The question here is which of 11 crystals of two elements has a density of 3.29 g/cm³, within 0.20 g/cm³. The density is calculated with PBEsol in the unnamed code, for one candidate at a time. The mean atomic mass is already known for every candidate and is listed in the table below.

| candidate | mean atomic mass (u) |
|---|---|
| Na3Cl (P4/mmm) | 26 |
| TiAu (Pmma) | 122 |
| Sn4Pd (Ccce) | 116 |
| BeTe (rock salt) | 68 |
| YGa2 (P6/mmm) | 76 |
| YCu (Pnma) | 76 |
| GaAs (P4_2/mnm) | 72 |
| Zr3N4 (R-3m) | 47 |
| SiC (P6_422) | 20 |
| InSe (P2/m) | 97 |
| SiC3 (P1) | 16 |

The candidates are chosen with a rule drawn from earlier results for crystals of two elements, in which those with a higher mean atomic mass have mostly shown a higher density.

Taking YGa2 as the first candidate, we obtain a density of 6.26 g/cm³.

As the last result is too high, we move to Zr3N4, whose mean atomic mass is lower at 47 u, and obtain 6.50 g/cm³.

Contrary to the rule of thumb, Zr3N4 takes the result further from the target, which shows that the mean atomic mass is not the only factor at work. We continue the search all the same. Being too high, this points towards a lower mean atomic mass. The candidate SiC3, with a mean atomic mass of 16 u, gives 3.25 g/cm³.

This is the crystal that was sought, and the search ends here.